Goal: find which of 11 films with (10-10) faces has an ionisation energy of 4.882 eV, within 0.070 eV. Candidates are calculated one at a time with HSE06@PBE in GPAW 26.7.0. Relaxation of the structures was done earlier, with r2SCAN.

Earlier calculations have already provided the band gap of every candidate:

| candidate | crystal structure | film | band gap (eV) |
|---|---|---|---|
| SiGe(10-10) | P6_3mc | 13.6 Å, H-capped | 1.2 |
| SiO2(10-10) | R32 | 4.6 Å | 5.7 |
| ZnTe(10-10) | P6_3mc | 3.7 Å | 2.8 |
| MgTe(10-10) | P6_422 | 10.3 Å | 2.7 |
| AlAs(10-10) | wurtzite | 7.0 Å | 2.4 |
| MgCd5SeS5(10-10) | P31m | 12.4 Å | 2.7 |
| HgSe(10-10) | P3_121 | 13.5 Å | 1.8 |
| CdS(10-10) | wurtzite | 14.3 Å | 2.2 |
| SiSn(10-10) | wurtzite | 7.3 Å, H-capped | 1.5 |
| GaP(10-10) | wurtzite | 10.0 Å | 2.1 |
| CdSe(10-10) | wurtzite | 14.9 Å | 1.8 |

Earlier results for films with (10-10) faces show that those with a larger band gap mostly have a higher ionisation energy. This guides the choice.

The first calculation, for HgSe(10-10), gives 6.344 eV.

Too high. We move to a smaller band gap and take SiGe(10-10) (1.2 eV), which gives 4.661 eV.

A linear estimate from the last two results places the target near a band gap of 1.3 eV. The closest remaining candidate is SiSn(10-10), at 1.5 eV, which gives 4.891 eV.

This crystal is therefore the one looked for. Search complete after three runs.